Matching a target ionisation energy within a set of films that contain oxygen

Search among 11 films that contain oxygen for an ionisation energy of 5.682 eV, within 0.100 eV. Method: PBE+D3 in SIESTA 5.4.2, one candidate per run.

Earlier calculations give the following values of mean nearest-neighbour distance for the candidates.

```
candidate	crystal structure	film	mean nearest-neighbour distance (Å)
GeO2(0001)	P3_221	9.5 Å	1.77
La2O3(0001)	P-3m1	6.0 Å	2.44
Zn5Se3O2(110)	–	10 Å, O at the surface	2.20
SnSiO4(010)	Cmmm	9.7 Å	1.87
CdO(110)	zinc blende	9.0 Å	2.18
ZnO(10-10)	wurtzite	8.4 Å	1.93
LaSbO4(001)	Pbcn	7.7 Å	2.06
SiGeO4(100)	Cmmm	9.2 Å	1.79
ZnSnO3(100)	C2/m	19.0 Å	1.99
In2O3(0001)	R-3c	4.8 Å	2.07
MgPbO2(100)	P4/nmm	6.4 Å	2.10
```

The choice relies on earlier results for films that contain oxygen: where the mean nearest-neighbour distance is larger, the ionisation energy is mostly lower.

The search begins with ZnSnO3(100), which gives 6.018 eV. Too high. Next is LaSbO4(001), with the larger mean nearest-neighbour distance of 2.06 Å, giving 6.156 eV. LaSbO4(001) moves the value away from the target. The rule of thumb fails here, and mean nearest-neighbour distance is not the only factor. The search continues. A candidate with a larger mean nearest-neighbour distance should bring the value down. The next one is CdO(110), whose mean nearest-neighbour distance is 2.18 Å, and it gives 5.614 eV. This crystal is the one sought. Search complete.